Screening of crystals of four elements for a specified formation energy

Using WC in SIESTA, we calculated the formation energy for one candidate at a time in order to find which of 10 crystals of four elements reaches -1.61 eV/atom within 0.08 eV/atom.

Prior calculations have established the mean nearest-neighbour distance of all the candidates, and we summarise them as follows.

<table>
<tr><th>candidate</th><th>structure</th><th>mean nearest-neighbour distance (Å)</th></tr>
<tr><td>NiPdPt2Ge4</td><td>Pm</td><td>2.45</td></tr>
<tr><td>MgHg2TeSe2</td><td>Immm</td><td>2.83</td></tr>
<tr><td>Zr2HfTiSe8</td><td>P-42m</td><td>2.57</td></tr>
<tr><td>GeBiSbTe4</td><td>I-4m2</td><td>3.01</td></tr>
<tr><td>Zr2HfTiO8</td><td>P-42m</td><td>1.99</td></tr>
<tr><td>ZrHfGe2O8</td><td>Pm</td><td>1.88</td></tr>
<tr><td>BaCa2PbO</td><td>P4/mmm</td><td>2.72</td></tr>
<tr><td>HfTiMoN3</td><td>P3m1</td><td>2.16</td></tr>
<tr><td>Al2AgAsSe2</td><td>I-4m2</td><td>2.48</td></tr>
<tr><td>Zn3HgSeS3</td><td>P3m1</td><td>2.38</td></tr>
</table>

For crystals of four elements, previous calculations indicate that those with a larger mean nearest-neighbour distance mostly also have a higher formation energy, and the next candidate was chosen on this basis.

The initial candidate was NiPdPt2Ge4, whose formation energy came out at -0.42 eV/atom. The result lies above the target. The next candidate, HfTiMoN3, has a smaller mean nearest-neighbour distance (2.16 Å) and gave -1.59 eV/atom. This crystal thus satisfies the target of -1.61 eV/atom and concludes the search.